Here the task is to find which number of layers gives PtS2 (CdI2 type) an ionisation energy of 5.540 eV, within 0.040 eV, and PBE calculations in ABINIT do the work. The geometries used here come from an earlier relaxation with PBE+D3(BJ). We're limited here, because the only settings available for a run are 1, 2, 3 and 4 layers.

We start at 3 layers, which gives 5.407 eV.

That is too low, and from a single run we can't tell which way to move, so the second run goes at 1 layer. It gives 6.354 eV.

So the target lies between the results at 1 layer and 3 layers, and the next run goes at 2 layers, in between. It gives 5.514 eV.

So we have hit the target of 5.540 eV within the tolerance, and it took three runs in total.

If you want the whole sequence at a glance, every run so far is in the table below, in the order it was made.

| layers | ionisation energy (eV) |
|---|---|
| 3 | 5.407 |
| 1 | 6.354 |
| 2 | 5.514 |